# Tuning the share of Se replaced by Te to reach a chosen volume per atom for MgZnSe2 (R3m)

For MgZnSe2 (R3m), the question was which share of Se replaced by Te would bring the volume per atom to 29.1 Å³, within 0.3 Å³. Runs with MACE-MPA-0 in MACE were made to settle it. The available settings were 0, 25, 50, 75 and 100 %, and no calculations were made between or beyond them.

A first run was made at 0 %. It gave 25.5 Å³. With the first run at the end of the available range and its result too low, every remaining candidate lay on one side. We took 50 % next and obtained 29.0 Å³. The value was within the tolerance of the target, which ended the search.